Search over strain along [11-20] under uniaxial stress for a target volume per atom of MgTe (wurtzite)

For MgTe (wurtzite), the question is which strain along [11-20] under uniaxial stress gives a volume per atom of 34.66 Å³ within 0.02 Å³. Each run is an LAK calculation in VASP 6.6.1. Calculations are available only at -3, -2, -1 and 0 %.

At -2 %, the starting point, the result is 34.40 Å³. The last result is too low. As stretching a crystal usually gives it more volume, the next candidate is -1 %, whose run gives 34.54 Å³. Drawing a straight line through the last two runs puts the target near -0.1 %. The closest available setting is 0 %, which gives 34.67 Å³. This value is close enough to 34.66 Å³, so no further runs are needed. Total: three runs.